Our goal is a crystal with a density of states near the Fermi level of 0.54 states/eV per atom, within 0.01 states/eV per atom, chosen from 9 crystals of space group Pmmm that contain germanium. The calculations use PBE in CP2K, and we run them for one candidate at a time. Here are the candidates together with their volumes per atom, taken from earlier calculations.

| candidate | volume per atom (Å³) |
|---|---|
| Ti2SiGe | 15.49 |
| TiNbSiGe | 16.13 |
| HfTaSiGe | 17.31 |
| ZrTiSiGe | 17.35 |
| ZrMoSiGe | 16.92 |
| Hf2SiGe | 18.43 |
| ZrTaGe2 | 18.22 |
| Ti3VSi2Ge2 | 15.12 |
| HfTiSiGe | 17.08 |

Among crystals of space group Pmmm that contain germanium, a larger volume per atom mostly goes together with a lower density of states near the Fermi level, as earlier results show. This gives us a useful hint for choosing the next candidate. We begin the search with Ti3VSi2Ge2. The result is 0.67 states/eV per atom. The result is above the target. Moving to a larger volume per atom leads to ZrMoSiGe, whose volume per atom is 16.92 Å³. The calculation gives 0.57 states/eV per atom. A straight line through the last two results puts the target at a volume per atom of about 17.46 Å³. Of the candidates left, ZrTiSiGe comes nearest, with 17.35 Å³, and it gives 0.53 states/eV per atom. This falls within the tolerance, so the search is complete after three runs, and this crystal is our answer.